The aim was to find the biaxial strain in the (0001) plane for which the in-plane stress of GeSn (R3m) equals −1.4 GPa within 0.1 GPa. All runs used PBE+D3 in CP2K. Calculations are available only at the following settings: -1.6, -0.8, +0.8 and +1.6 %.

The first setting, +0.8 %, gives a value of 0.7 GPa.

It is known that more stretching needs more tensile stress. As the value so far was too high, the search moved to −1.6 %, where the result was −1.5 GPa. The tolerance is thus satisfied, and the search terminates after two runs.